**Identification among arsenic-doped crystals that contain sulfur of a crystal with a given substitution energy**

This entry records the search for a crystal, among 13 arsenic-doped crystals that contain sulfur, with a substitution energy of 1.817 eV, within 0.080 eV. The substitution energy is calculated with r2SCAN+D3(BJ) in VASP 6.6.1, one candidate at a time. For each candidate, the distance to the site's neighbours is available from earlier work and appears in the table below.

| candidate | crystal structure | defect | mean distance to neighbours (Å) |
|---|---|---|---|
| MoSeS | P-6m2 | As-doped, cell of 36 atoms | 2.5213 |
| PtSnS4 | P-3m1 | As-doped, cell of 24 atoms | 2.4545 |
| Hf2Se3S | P-3m1 | As-doped, cell of 36 atoms | 2.6362 |
| W2Mo2Se7S | Pm | As-doped, cell of 24 atoms | 2.5082 |
| W4SeS7 | P3m1 | As-doped, cell of 36 atoms | 2.5316 |
| TaMoS4 | Pmmn | As-doped, cell of 24 atoms | 2.5792 |
| Hf3SeS5 | P3m1 | As-doped, cell of 36 atoms | 2.6373 |
| TiMoS4 | P-6m2 | As-doped, cell of 24 atoms | 2.5372 |
| PtSnSe2S2 | P3m1 | As-doped, cell of 36 atoms | 2.4409 |
| Ga3InS4 | P3m1 | As-doped, cell of 32 atoms | 2.3828 |
| TaMo3S8 | P-6m2 | As-doped, cell of 36 atoms | 2.6055 |
| TiMoSe2S2 | P3m1 | As-doped, cell of 24 atoms | 2.6365 |
| Ta2Se3S | P3m1 | As-doped, cell of 24 atoms | 2.5824 |

Among arsenic-doped crystals that contain sulfur, earlier results indicate that a larger distance to the site's neighbours mostly goes with a higher substitution energy. The choice of candidates follows this trend.

1. For the first candidate, As-doped W4SeS7, the calculation yields 2.169 eV.
2. That is too high, so the next candidate has a smaller distance to the site's neighbours: As-doped W2Mo2Se7S, at 2.5082 Å. It gives 1.558 eV.
3. From the last two results, a linear estimate suggests a distance to the site's neighbours of about 2.5181 Å. The nearest candidate still available is As-doped MoSeS, with a distance to the site's neighbours of 2.5213 Å. It returns 1.645 eV.

After three runs, the search is closed without a result. The rule used to select candidates, taken together with the values already computed, places the required distance to the site's neighbours between 2.5213 Å and 2.5316 Å. No untried candidate lies in this range. Of the crystals examined, As-doped MoSeS came nearest, with 1.645 eV.